The question was which of 14 crystals that contain aluminium has a band gap of 5.79 eV, to within 0.20 eV. I calculated the band gap for one candidate at a time with LDA in FLEUR MaX-R8.1. For the geometries, I used structures that had been relaxed with PBEsol beforehand. The table below lists each candidate together with its mean atomic mass, known beforehand.

```
candidate,structure,mean atomic mass (u)
Al2O3,R-3,20.39
ZnAlIn,P4mm,69.06
AlCuPt,half-Heusler,95.20
AlAgO2,R-3m,41.71
AlNiCu2,R-3m,53.19
Al3Co,Cu3Au type,34.97
Sc3Al2N5,Immm,25.89
AlIn4N5,I4/mmm,55.63
Al2GaN3,P3m1,27.62
BaAl2,cubic Laves,63.76
AlCu3,Fm-3m,54.41
Y3AlO6,R3,38.97
AlAg2BS4,I-4,47.72
ScZnAlC2,P-4m2,32.27
```

Past results for crystals that contain aluminium show the mean atomic mass and band gap moving in opposite directions for the most part, with a higher mean atomic mass generally meaning a smaller band gap. That shaped the order of the search.

For AlIn4N5, the first candidate, the band gap came out as 0.35 eV. Being below the target, this pointed towards a lower mean atomic mass, so I took Al2O3 next, with a mean atomic mass of 20.39 u, and got 5.82 eV. So this is the crystal in question, and the search ended after two runs.